The question is which of 11 crystals that contain boron has a formation energy of 0.434 eV/atom, within 0.050 eV/atom. The formation energy is calculated with rev-vdW-DF2 in VASP, one candidate at a time. Each candidate has a known mean nearest-neighbour distance from previous calculations. The table shows these values.

```
candidate,mean nearest-neighbour distance (Å)
AlBN2 (C2/m),1.54
Al2B2SbN3 (Pmm2),1.66
Al3B5As8 (Pmm2),2.04
AlIn2B3N6 (P-6),1.60
AlB2As3 (Cmcm),2.03
ScB2N3 (P-6m2),1.73
GaB2N3 (Amm2),1.52
GaIn2BN4 (Pmm2),1.75
InB5N6 (P-62m),1.52
Al3B5N8 (Imm2),1.52
AlBN2 (R32),1.56
```

The choice of candidate relies on earlier results for crystals that contain boron. In those results, the formation energy is mostly higher where the mean nearest-neighbour distance is larger.

The first crystal tried is ScB2N3, with a formation energy of 0.177 eV/atom.

The value falls short of the target. The search moves to a larger mean nearest-neighbour distance. GaIn2BN4 has 1.75 Å and gives 0.240 eV/atom.

This is too low. So a crystal with a larger mean nearest-neighbour distance is next: AlB2As3, with 2.03 Å. It gives 0.408 eV/atom.

This matches the target of 0.434 eV/atom within the tolerance. The search ends with this crystal.